Searching crystals of space group Immm that contain selenium for a chosen bulk modulus

Which of 14 crystals of space group Immm that contain selenium has a bulk modulus of 63.90 GPa, within 1.00 GPa? We calculate the bulk modulus for one candidate at a time with PET-OMAD-S in UPET.

From earlier calculations, the candidates have these mean nearest-neighbour distances:

```
candidate,mean nearest-neighbour distance (Å)
MgZn2Se3,2.634
La3SeS2,2.903
MgPb2TeSe2,2.924
Ba3Se2S,3.218
Pb3SeS2,2.953
Ba5Se4S,3.239
CdPb2TeSe2,2.956
Mg5Se4S,2.673
LaY2Se3,2.854
La2YSe3,2.916
Pb5SeS4,2.948
Rb6TeSe2,3.470
Ca5Se4S,2.890
MgHg2Se3,2.765
```

A guide for crystals of space group Immm that contain selenium: when the mean nearest-neighbour distance is larger, the bulk modulus is mostly lower. Earlier results show this.

The first calculation, for La3SeS2, gives a bulk modulus of 62.06 GPa. Since the value is too low, the next candidate has a smaller mean nearest-neighbour distance. That is Ca5Se4S, with 2.890 Å. Its result is 50.94 GPa. The result for Ca5Se4S moved away from the target, against the rule of thumb. So mean nearest-neighbour distance is not all that counts. The search goes on. Since the value is too low, the next candidate has a smaller mean nearest-neighbour distance. That is Mg5Se4S, with 2.673 Å. Its result is 64.59 GPa. That matches the target of 63.90 GPa. The search ends here.